For Sr2TiNbO6 (P4/mmm), we look for the biaxial strain in the (110) plane that brings the strain normal to the plane to -0.8 %, within 0.1 %. The runs are done with WC in SIESTA. Runs can only be done at -1.6, -0.8, +0.8 and +1.6 %. Nothing in between is available.

A first run at +0.8 % gives a value of -0.4 %. We know that a crystal that is stretched in a plane usually gets thinner across it. With the value so far too high, the next setting to try is +1.6 %. It gives -0.8 %. This meets the tolerance, which ends the search after two runs.